## Progress report: biaxial strain in the (100) plane and the maximum zone-centre phonon frequency without LO shift of TaMo (Cmmm)

My target is a maximum zone-centre phonon frequency without LO shift of 211.95 cm⁻¹ for TaMo (Cmmm), with a tolerance of 0.60 cm⁻¹. I vary the biaxial strain in the (100) plane and calculate each setting with PBE in CP2K 2026.2. My runs are restricted to 0, +0.75, +1.5 and +2.25 %.

At +1.5 % I get 204.31 cm⁻¹. This is too low. One run does not tell me which direction to go, so I made a second run at +0.75 %, which gives 208.38 cm⁻¹. On a linear estimate through the last two runs, the target lies at about +0.09 %. I used 0 %, the nearest available, and obtained 212.35 cm⁻¹. This meets the target within the tolerance, so I concluded the search after three runs.